**Finding a crystal with a wanted shortest interatomic distance among crystals that contain arsenic**

Using r2SCAN in the unnamed code, we will calculate the shortest interatomic distance of 8 crystals that contain arsenic one by one until we find one at 2.04 Å, allowing a deviation of 0.03 Å. Before starting, here is the mean atomic mass of each candidate, which is already known.

| candidate | structure | mean atomic mass (u) |
|---|---|---|
| AlAs | zinc blende | 51 |
| AsN | CsCl type | 44 |
| LaAs | CsCl type | 107 |
| Rb3AsF6 | Fm-3m | 45 |
| NbAs | I4_1md | 84 |
| TiAs | CsCl type | 61 |
| Ba3As2 | P-3m1 | 112 |
| SbAs | NiAs type | 98 |

For crystals that contain arsenic, earlier results show a common pattern: when the mean atomic mass is higher, the shortest interatomic distance is mostly larger as well. Let's use that to pick candidates. The first candidate is TiAs, and its shortest interatomic distance comes out as 2.76 Å. The value lies above the target. A crystal with a lower mean atomic mass is therefore next: Rb3AsF6, whose mean atomic mass is 45 u. It gives 2.05 Å. Here we have found the crystal we wanted, after two runs.